The aim is to find the pressure at which the lattice parameter b of SnSiO4 (P2) reaches 5.12 Å, within 0.03 Å, using PBEsol calculations in Quantum ESPRESSO 7.5. At present, the calculations can be carried out at 0, 1.5, 3 and 4.5 GPa only.

A first run at 0 GPa comes out at 5.26 Å. So far the result is too high. It is known that pressure usually shortens the lattice parameters. Following this, the search moves to 1.5 GPa and obtains 5.12 Å. Being within the tolerance, this result concludes the search.